## Screening crystals that contain magnesium for a target minimum direct gap

Target: a minimum direct gap of 1.60 eV, within 0.20 eV, among 13 crystals that contain magnesium. Each candidate is calculated in turn using PW91 in GPAW. Each structure had first been relaxed with PBEsol. The candidates are listed below with their mean atomic mass, which is already known.

<table>
<tr><th>candidate</th><th>mean atomic mass (u)</th></tr>
<tr><td>MgGeO2 (R-3m)</td><td>32.23</td></tr>
<tr><td>MgSe (wurtzite)</td><td>51.64</td></tr>
<tr><td>Na2Mg2CS (P4mm)</td><td>23.11</td></tr>
<tr><td>MgZnGe2O6 (R3)</td><td>33.09</td></tr>
<tr><td>MgS (wurtzite)</td><td>28.18</td></tr>
<tr><td>MgH2SO5 (C2/c)</td><td>15.38</td></tr>
<tr><td>NaMgHCl2 (P2/m)</td><td>23.84</td></tr>
<tr><td>RbLiMgF4 (P4/mmm)</td><td>27.53</td></tr>
<tr><td>Mg2HgSe2S (I-4m2)</td><td>73.20</td></tr>
<tr><td>CaMgO2 (R-3m)</td><td>24.10</td></tr>
<tr><td>Mg3TeSe2 (P3m1)</td><td>59.74</td></tr>
<tr><td>Li2MgC2O6 (R-3)</td><td>14.38</td></tr>
<tr><td>MgZn3O4 (P3m1)</td><td>35.56</td></tr>
</table>

Among crystals that contain magnesium, a higher mean atomic mass has mostly gone with a smaller minimum direct gap in earlier results. The choice follows this.

The first candidate is MgS, with a minimum direct gap of 3.35 eV. Too high, so the search moves to a higher mean atomic mass and takes MgSe, with 51.64 u. The result is 2.54 eV. The last result is too high, so a crystal with a higher mean atomic mass comes next: Mg3TeSe2, at 59.74 u. It gives 1.57 eV. The result is close enough to the target, and the search among crystals stops here.